A lattice parameter c of 7.8617 Å, within 0.0040 Å, is targeted for W4Si7Ge (Amm2) by varying the pressure. All runs were made in the unnamed code with PBEsol. It should be kept in mind that calculations are possible at 0, 2, 4 and 8 GPa and at no other settings.

The initial run was done at 4 GPa and yields 7.8217 Å. The value so far is too low. Since pressure usually shortens the lattice parameters, the next run uses 0 GPa, which gives 7.8597 Å. With this, the tolerance is satisfied and the search was stopped.